**Screening crystals of space group R32 by their maximum zone-centre phonon frequency without LO shift**

Our task is to find a crystal. It should have a maximum zone-centre phonon frequency without LO shift of 648.7 cm⁻¹, within 20.0 cm⁻¹. The candidates are 9 crystals of space group R32, and we calculate them one by one with HSE06 in the unnamed plane-wave code.

The next table shows one known value per candidate. It is the volume per atom, taken from earlier calculations.

```json
[
  {"candidate": "Pd3Se2", "volume per atom (Å³)": 18.781},
  {"candidate": "Au5Sn", "volume per atom (Å³)": 18.376},
  {"candidate": "Ni5Sn", "volume per atom (Å³)": 11.859},
  {"candidate": "Ag5Sn", "volume per atom (Å³)": 18.592},
  {"candidate": "Al5Mo", "volume per atom (Å³)": 15.179},
  {"candidate": "Al2W3Mo3", "volume per atom (Å³)": 15.081},
  {"candidate": "Pd5Sn", "volume per atom (Å³)": 15.619},
  {"candidate": "TaMo2N3", "volume per atom (Å³)": 10.143},
  {"candidate": "Ta2VN3", "volume per atom (Å³)": 9.967}
]
```

For crystals of space group R32, a larger volume per atom mostly goes with a lower maximum zone-centre phonon frequency without LO shift. Earlier results show this. It helps us pick the next candidate.

We start with Ni5Sn. The calculation gives 268.5 cm⁻¹.

This falls short of the target. Next we look for a smaller volume per atom. We take Ta2VN3, whose volume per atom is 9.967 Å³. It yields 654.8 cm⁻¹.

This crystal fits. The search is over.